## How the biaxial strain in the (0001) plane sets the density of InSe (R3m)

In this example, the question is at which biaxial strain in the (0001) plane the density of InSe (R3m) reaches 5.540 g/cm³, within 0.007 g/cm³. To answer it, we run calculations with PBE+D3(BJ) in GPAW. For this question, the allowed settings are -0.75, 0, +0.75 and +1.5 %. A run at any other setting is not possible.

At -0.75 %, the first run comes out at 5.594 g/cm³.

So far the value is too high. Since stretching a crystal usually lowers its density, the next setting should lie on the side this points to, so we try 0 %. It gives 5.543 g/cm³.

That is within the tolerance of the target, so the search is finished.